For ZrRu3C (Pm-3m), the pressure is sought at which the mean nearest-neighbour distance comes to 2.2037 Å, with a tolerance of 0.0008 Å. The runs are PET-OMat-S calculations performed in UPET. The set of settings at which runs are possible is limited to 0, 2, 4 and 6 GPa.

A first calculation at 0 GPa gives 2.2146 Å. The current value is too high. It is known that pressure usually brings the atoms closer together. The search therefore moves to 4 GPa, which yields 2.2032 Å. With this result inside the tolerance, the search ends. If the runs are interpolated, exactly 2.2037 Å is reached at roughly 3.82 GPa.